At which share of Br replaced by Cl does the lattice parameter c of CsAg2Br3 (Cmcm) reach 5.633 Å? We allow a tolerance of 0.005 Å and find the answer with PBEsol calculations in GPAW. We cannot choose any setting we like here. The only ones we can run are 0, 33.3, 66.7, 83.3 and 100 %.

To start, we run the calculation at 100 %. It gives 5.612 Å. With 66.7 %, the next run gives 5.658 Å. We chose this setting because the first run, made at one end of the range, gave a value that was too low, which leaves only the settings on one side.

A linear estimate from the last two runs puts the target at about 85 %. The nearest setting we can use is 83.3 %, which gives 5.635 Å. We have reached 5.633 Å within the tolerance, and the search ends here.